Calculations with PBEsol, performed in VASP 6.6.1, are used to determine the biaxial strain in the (001) plane at which ZrTiPb2O6 (P4mm) attains a density of 8.013 g/cm³, to within 0.010 g/cm³. The set of settings at which calculations were possible is limited to -1.2, 0, +1.2 and +2.4 %.

A first run is made at 0 %, giving 8.036 g/cm³.

Given that the present result is too high, and given that stretching a crystal usually lowers its density, the appropriate next setting is +1.2 %. It gives 7.984 g/cm³.

No available setting meets the target. The target of 8.013 g/cm³ lies between the results for the neighbouring settings 0 % and +1.2 %, yet neither result falls within the tolerance. The closer of the two is 0 %, with 8.036 g/cm³. Linear interpolation between them reaches the target at approximately +0.5 %.